The target was a work function of 5.4 eV, with a tolerance of 0.1 eV, and the candidates were 11 films with (100) faces. Each run used LDA in VASP 6.6.1 and covered a single candidate.

The table below lists the mean nearest-neighbour distance of each candidate, taken from earlier calculations.

<table>
<tr><th>candidate</th><th>crystal structure</th><th>film</th><th>mean nearest-neighbour distance (Å)</th></tr>
<tr><td>VIrO4(100)</td><td>Cmmm</td><td>9.4 Å</td><td>1.88</td></tr>
<tr><td>Co3Pd4(100)</td><td>C2/m</td><td>5.2 Å</td><td>2.49</td></tr>
<tr><td>WP(100)</td><td>–</td><td>11 Å, P at the surface</td><td>2.43</td></tr>
<tr><td>Hf2Si(100)</td><td>I4/mcm</td><td>12.9 Å</td><td>2.67</td></tr>
<tr><td>Zr4ZnPt(100)</td><td>C2/m</td><td>10.7 Å</td><td>2.76</td></tr>
<tr><td>TaWMo(100)</td><td>Fmm2</td><td>7.9 Å</td><td>2.59</td></tr>
<tr><td>TiAl3(100)</td><td>I4/mmm</td><td>7.6 Å</td><td>2.67</td></tr>
<tr><td>Pd2GeSn(100)</td><td>Pmn2_1</td><td>5.3 Å</td><td>2.49</td></tr>
<tr><td>LaPd2Sb2(100)</td><td>P4/nmm</td><td>4.6 Å</td><td>2.69</td></tr>
<tr><td>FeCoNi(100)</td><td>–</td><td>12 Å, Co at the surface</td><td>2.38</td></tr>
<tr><td>Al2W(100)</td><td>Cmmm</td><td>5.5 Å</td><td>2.66</td></tr>
</table>

The choice was guided by earlier results for films with (100) faces: among them, a larger mean nearest-neighbour distance mostly came with a smaller work function. For the first candidate, VIrO4(100), the calculation gave 6.2 eV. Since the last result was too high, a candidate with a larger mean nearest-neighbour distance was taken. For FeCoNi(100) (2.38 Å), 5.4 eV was obtained. This crystal fell within the tolerance, so the search was complete after two runs.